Which share of Al replaced by Ge gives Al2CS (R3m) a lattice parameter a of 3.455 Å? A result within 0.001 Å counts as a hit. Runs are made with PBE in VASP. Settings in between cannot be run. The allowed settings are 0, 7.14, 12.5 and 25 %.

At 7.14 %, the first run gives 3.442 Å.

The result is below the target. We do not yet know the direction. A second run at 0 % gives 3.455 Å.

This value is close enough to the target. No further runs are needed.